At which biaxial strain in the (100) plane does the density of GaInO3 (Cm) reach 6.13 g/cm³, within 0.01 g/cm³? Calculations with PBE in VASP 6.6.1 answer this. The available runs use -3, -1.5, 0, +1.5 and +3 %, and nothing lies in between.

The first run, at 0 %, gives 6.16 g/cm³. The current result is too high. Since stretching a crystal usually lowers its density, the next run moves to +3 %, which gives 6.07 g/cm³.

From a straight line through the last two points, the target lies at about +1.0 %. The nearest setting, +1.5 %, gives 6.13 g/cm³. That is close enough to the target of 6.13 g/cm³, and the search ends here.

The next table sums up the runs in the order in which the text describes them.

```
strain (%)  density (g/cm³)
0                      6.16
3                      6.07
1.5                    6.13
```